Which share of Sb replaced by As brings the volume per atom of CaInSb (R3m) to 26.636 Å³, give or take 0.200 Å³? Runs with PET-OMAD-S in UPET 0.3.1 settle it. The available runs cover 0, 25, 50, 75 and 100 % and nothing in between.

At 0 %, the first calculation yields 30.459 Å³. An extreme setting was tried first, and the result was too high. The settings on the far side of it do not exist, so the search turns to 50 %. This run gives 28.521 Å³. The last two results, joined by a straight line, suggest about 99 %. At 100 %, the nearest setting on offer, the value is 26.643 Å³. This result falls inside the tolerance, and the search stops here.